Adjusting share of Ru replaced by Os to bring TaRu (Imma) to a target density

Aim of these runs: find the share of Ru replaced by Os at which the density of TaRu (Imma) comes to 18.103 g/cm³ within 0.200 g/cm³. Method: r2SCAN, program: VASP. My calculations are restricted to 0, 25, 50, 75 and 100 %, so the answer has to come from those runs.

The first setting I try is 25 %. Result: 15.802 g/cm³. Too low. With a single run I cannot tell the direction, so I make a second run at 50 %, which gives 16.911 g/cm³.

A straight line through the last two runs reaches the target at about 77 %. The nearest available setting is 75 %, which gives 18.026 g/cm³. That is within the tolerance. At 75 % the value is 18.026 g/cm³, reached after three runs.